# Finding the share of Co replaced by Ni that gives FeCoSn2 (P6/mmm) a chosen formation energy

Using MACE-MPA-0 in MACE 0.3.16, I searched for the share of Co replaced by Ni at which FeCoSn2 (P6/mmm) has a formation energy of -0.069 eV/atom, with a tolerance of 0.002 eV/atom. It should be said that runs could only be carried out at 0, 33.3, 66.7 and 100 %, and no intermediate settings were considered.

I started at 100 %, which gives -0.099 eV/atom. The first run used the setting at one end of the available range, and the value it gave was too low. This meant that only the settings on one side of it were left to try, so the next run used 33.3 %, which gave -0.076 eV/atom. The last two runs, joined by a straight line, point to about 13 %. At 0 %, the closest setting to that, the value is -0.069 eV/atom. The result at 0 %, -0.069 eV/atom, meets the target of -0.069 eV/atom, and the search was complete after three runs.